Tuning the minimum direct gap of Cr2O3 (R-3c) by biaxial strain in the (10-10) plane

For Cr2O3 (R-3c), the minimum direct gap should reach 1.471 eV, give or take 0.004 eV. The setting varied is the biaxial strain in the (10-10) plane, and each run uses PBEsol in VASP. Runs are available only at the following settings: -2, -1, 0, +1 and +2 %.

The first run, at 0 %, gives 1.446 eV. Since the result lies below the target and one run says nothing about the trend, a second run is made at −2 %. It yields 1.469 eV. That is within the tolerance of the target, so the search ends after two runs in total.